Which of 9 crystals that contain zirconium has a maximum zone-centre phonon frequency without LO shift of 617.6 cm⁻¹, within 20.0 cm⁻¹? Candidates are calculated one by one with PBE in Quantum ESPRESSO 7.5.

Each candidate comes with a known mean atomic mass, as follows:

| candidate | structure | mean atomic mass (u) |
|---|---|---|
| ZrO2 | Pca2_1 | 41.1 |
| ZrTiPb2O6 | P4/mmm | 64.9 |
| ZrTiO4 | P-42_1m | 33.8 |
| Ba2ZrSnO6 | P4/mmm | 58.1 |
| ZrSO | P4/nmm | 46.4 |
| Zr3N4 | Fd-3m | 47.1 |
| ZrTiO4 | P2_12_12 | 33.8 |
| ZrW2 | cubic Laves | 153.0 |
| ZrSe2 | fluorite | 83.1 |

The choice rests on earlier results for crystals that contain zirconium. There, the maximum zone-centre phonon frequency without LO shift is mostly lower where the mean atomic mass is higher.

1. The first candidate is ZrTiO4 (P2_12_12). Its maximum zone-centre phonon frequency without LO shift comes out as 760.9 cm⁻¹.
2. Above target, so Ba2ZrSnO6 is chosen for its higher mean atomic mass of 58.1 u. It yields 714.4 cm⁻¹.
3. To bring the value down, the next candidate has a higher mean atomic mass: ZrTiPb2O6 (64.9 u). It returns 708.0 cm⁻¹.
4. The last result is above the target, so the search moves to a higher mean atomic mass. ZrSe2, with 83.1 u, gives 150.2 cm⁻¹.

The search ends without a match. Judging by the results so far and the rule behind the search, the wanted crystal should have a mean atomic mass between 64.9 u and 83.1 u. None of the untried candidates falls in that range. The closest result was that of ZrTiPb2O6, at 708.0 cm⁻¹.